## Strain along [0001] under uniaxial stress and the effective hole mass of Sn3SeS5 (P3m1)

This section determines the strain along [0001] under uniaxial stress at which Sn3SeS5 (P3m1) has an effective hole mass of 0.647 mₑ, within 0.007 mₑ, using PBE+D3(BJ) in GPAW 26.7.0. Runs are restricted to -1.5, 0, +1.5 and +3 %, and no intermediate settings can be computed.

The search begins at +3 %, which gives 0.514 mₑ. Because the opening run already used the outermost setting and came out too low, the search could move in one direction only. The next run used 0 %, with the result 0.557 mₑ. Moving further in the same direction, to −1.5 %, yields 0.644 mₑ. This lies within the tolerance, and the search ends here.

All runs described above are listed below in the order in which they were made.

```
strain (%)  hole mass (mₑ)
3                    0.514
0                    0.557
−1.5                 0.644
```